For ZrHfO4 (P-4m2), we need the strain along [001] under uniaxial stress at which its band gap comes to 6.047 eV within 0.005 eV. We find it with G0W0@LDA runs in ABINIT. Structural relaxation was done separately, with PBE. Runs can only be done at 0, +1, +2 and +3 %.

We start at +1 % and obtain 6.079 eV.

Too high so far. To find the right direction, a second run at +2 % is made, giving 6.109 eV.

Linearly, the last two runs point to about −0.1 %. Running at 0 %, the nearest available, yields 6.047 eV.

This lies within the tolerance of the target, so the search ends after three runs.